KNO3 (R3m): locating the pressure that yields a chosen volume per atom

The question is at which pressure the volume per atom of KNO3 (R3m) reaches 15.1 Å³, within 0.2 Å³. Calculations with PBEsol in Quantum ESPRESSO are used to answer it. It should be recorded that runs were possible at 0, 4, 8 and 16 GPa and at no other settings.

A first calculation was made at 4 GPa. It gave 12.6 Å³. Given that pressure lowers the volume per atom, a value that is too low indicates on which side the next setting should lie. Accordingly, 0 GPa was chosen and gave 15.2 Å³.

This result falls within the accepted tolerance around the target of 15.1 Å³. No further setting was tested. For a result of exactly 15.1 Å³, interpolation between the runs indicates about 0.15 GPa.